# Searching crystals that contain lead for a given mean nearest-neighbour distance

Among 13 crystals that contain lead we look for a crystal whose mean nearest-neighbour distance is 2.5180 Å to within 0.0300 Å. Each candidate is calculated separately with AM05, using Quantum ESPRESSO. The mean atomic mass of each candidate is known beforehand. The values are:

```json
[
  {"candidate": "SrPbO3", "structure": "Imma", "mean atomic mass (u)": 68.6},
  {"candidate": "PbZrO3", "structure": "P4mm", "mean atomic mass (u)": 69.3},
  {"candidate": "Al2Ni7Pb2", "structure": "P-6m2", "mean atomic mass (u)": 79.9},
  {"candidate": "BaPbO3", "structure": "Imma", "mean atomic mass (u)": 78.5},
  {"candidate": "Cu2PbS2", "structure": "I4/mmm", "mean atomic mass (u)": 79.7},
  {"candidate": "GePb3", "structure": "P-4m2", "mean atomic mass (u)": 173.6},
  {"candidate": "PbClF", "structure": "half-Heusler", "mean atomic mass (u)": 87.2},
  {"candidate": "ZnPbSeS", "structure": "P4/mmm", "mean atomic mass (u)": 95.9},
  {"candidate": "Au2Pb", "structure": "cubic Laves", "mean atomic mass (u)": 200.4},
  {"candidate": "PbTe", "structure": "rock salt", "mean atomic mass (u)": 167.4},
  {"candidate": "V3Pb", "structure": "Pm-3n", "mean atomic mass (u)": 90.0},
  {"candidate": "HfSnPb2O6", "structure": "P4/mmm", "mean atomic mass (u)": 80.8},
  {"candidate": "CdPbSeS", "structure": "P4/mmm", "mean atomic mass (u)": 107.7}
]
```

The choice is guided by a trend seen in earlier results for crystals that contain lead: where the mean atomic mass is higher, the mean nearest-neighbour distance is mostly larger. The calculation for Au2Pb, the first candidate, gives a mean nearest-neighbour distance of 2.9722 Å. The result is above the target. The next candidate should have a lower mean atomic mass, and PbTe (mean atomic mass 167.4 u) gives 3.2308 Å. The result for PbTe departs from the expected trend and takes the value away from the target, so the mean atomic mass cannot be all that matters. The search continues. Since the value exceeds the target, we turn to a crystal with a lower mean atomic mass, BaPbO3 (78.5 u). Its result is 2.2798 Å. Joining the last two results by a straight line gives a mean atomic mass of about 100.8 u for the target. Among those left, ZnPbSeS is closest, at 95.9 u, and it gives 2.7936 Å. Linear estimate from the last two results: the target should lie at a mean atomic mass near 86.6 u. The closest remaining candidate is PbClF, with 87.2 u. Its result is 2.8304 Å. The result for PbClF does not follow the rule of thumb, since it is further from the target. The mean atomic mass is only part of the picture, and the search goes on. A candidate with a lower mean atomic mass should bring the value down. The next one is Cu2PbS2, whose mean atomic mass is 79.7 u, and it gives 2.5131 Å. The search ends with Cu2PbS2, which gives 2.5131 Å, close enough to 2.5180 Å. This took six runs.